I looked for the biaxial strain in the (0001) plane at which MgTi2NiO6 (R3) has a density of 4.46 g/cm³, allowing 0.01 g/cm³ either way, and used PBEsol in SIESTA for every run. Runs can be done at -1, 0, +1 and +2 % and at no other setting.

The search began at +2 %, with a result of 4.44 g/cm³. The current value is too low. Stretching a crystal usually lowers its density, so I chose 0 % as the next setting. It gave 4.54 g/cm³. Since the target falls between the runs at 0 % and +2 %, I chose +1 %, between the two. It gave 4.49 g/cm³. This search ended without a match. +1 % and +2 % are next to each other among the available settings, and their results enclose 4.46 g/cm³, yet both fall outside the tolerance. I record +2 % as the closest, with 4.44 g/cm³. Interpolating linearly between them puts the target at about +1.6 %.